Take 12 films that contain potassium. We look for an ionisation energy of 7.44 eV, with a tolerance of 0.20 eV. We calculate one crystal after another with PBE0@PBE in GPAW 26.7.0. One point on the geometry. The structures come from an earlier relaxation with r2SCAN.

From earlier calculations, we already know the band gap of each candidate. Here they are.

```
candidate      crystal structure    film  band gap (eV)
K2Zn6O7(100)            P4_2/mnm  10.8 Å          3.514
KHgS(001)                   C2/m   7.1 Å          2.451
KNO3(11-20)                  R3m   5.5 Å          6.338
KSbS2(001)                  C2/c  11.7 Å          2.826
KInS2(11-20)                R-3m   5.9 Å          3.438
RbK2Cl3(010)                Immm   9.5 Å          6.839
KHF2(100)                 I4/mcm   8.4 Å          9.672
KCl(110)               CsCl type   7.9 Å          6.161
K4HgP2(11-20)               R-3m  11.2 Å          1.847
KClO3(010)                P2_1/m   8.4 Å          7.457
K2HBrO(100)               P2_1/m  19.0 Å          5.698
KBiS2(11-20)                R-3m   6.1 Å          2.041
```

We can lean on earlier results for films that contain potassium. In those, the ionisation energy is mostly higher where the band gap is larger. So we pick candidates with that in mind. First up is KCl(110), which gives 6.92 eV. We fell short. So we pick RbK2Cl3(010), which has a larger band gap of 6.839 eV. The result is 7.54 eV. This meets 7.44 eV within the tolerance. So the search has found its crystal.